**Finding the biaxial strain in the (0001) plane that gives Zr2PtS6 (P-31m) a chosen extinction coefficient at 193 nm**

The biaxial strain in the (0001) plane is varied until the extinction coefficient at 193 nm of Zr2PtS6 (P-31m), calculated with r2SCAN+D3(BJ) (shifted to the M06-2X gap) in VASP, lies within 0.02 of 1.81. The choice is limited to -1, 0, +1 and +2 %, since runs are possible only there.

At 0 %, the first run gives 1.74.
The result lies below the target, and one run cannot tell which way to move. Trying +1 % gives 1.62.
A straight line through the last two runs reaches the target at about -0.6 %. The nearest available setting, -1 %, gives 1.80.
This is within the tolerance, so the search ends after three runs.